We want to find, among 9 crystals that contain yttrium, one whose elastic constant C13 is 34 GPa to within 3 GPa. Each candidate is calculated in turn with WC in SIESTA.

From previous calculations we already know the volume per atom of each candidate. These values are listed here.

```json
[
  {"candidate": "Y2AuO4", "structure": "I4/mmm", "volume per atom (Å³)": 13.412},
  {"candidate": "KYS2", "structure": "R-3m", "volume per atom (Å³)": 25.160},
  {"candidate": "YIn2N3", "structure": "P-3m1", "volume per atom (Å³)": 13.338},
  {"candidate": "LiYS2", "structure": "R-3m", "volume per atom (Å³)": 19.782},
  {"candidate": "YScN2", "structure": "P4/mmm", "volume per atom (Å³)": 12.922},
  {"candidate": "Y2Be3As4", "structure": "P-6m2", "volume per atom (Å³)": 21.209},
  {"candidate": "LaYBe3As4", "structure": "P-6m2", "volume per atom (Å³)": 22.339},
  {"candidate": "RbYS2", "structure": "R-3m", "volume per atom (Å³)": 26.600},
  {"candidate": "Y2GaN3", "structure": "I4/mmm", "volume per atom (Å³)": 13.236}
]
```

Earlier results for crystals that contain yttrium show that those with a larger volume per atom mostly have a lower elastic constant C13, and this guides which candidate to try next.

For YIn2N3, the first candidate, the calculation yields 95 GPa.

Because the result is too high, we choose LaYBe3As4 next, whose volume per atom of 22.339 Å³ is larger. Its value is 35 GPa.

This is the crystal we were looking for, so the search ends here, after two runs.